Calculations with PET-MAD-S 1.6 in UPET are used to track down the pressure at which the maximum zone-centre phonon frequency without LO shift of Cu3AsSe3S (R3m) comes to 301.19 cm⁻¹, allowing a margin of 1.00 cm⁻¹. Because runs can only be performed at 0, 1, 2 and 4 GPa, the question comes down to choosing among these settings.

A first calculation at 0 GPa yields 294.20 cm⁻¹.

The search began at the edge of the range, where the result turned out too low. That narrowed the options to settings on one side only, and the following run, with 2 GPa, gives 308.25 cm⁻¹.

A straight line through the last two runs reaches the target at about 1.0 GPa. The nearest available setting is 1 GPa, which gives 301.34 cm⁻¹.

That falls inside the tolerance, which brings the search to a close.

Gathered in one place, the runs look like this, listed from first to last.

| pressure (GPa) | max. phonon at Γ, no LO shift (cm⁻¹) |
|---|---|
| 0 | 294.20 |
| 2 | 308.25 |
| 1 | 301.34 |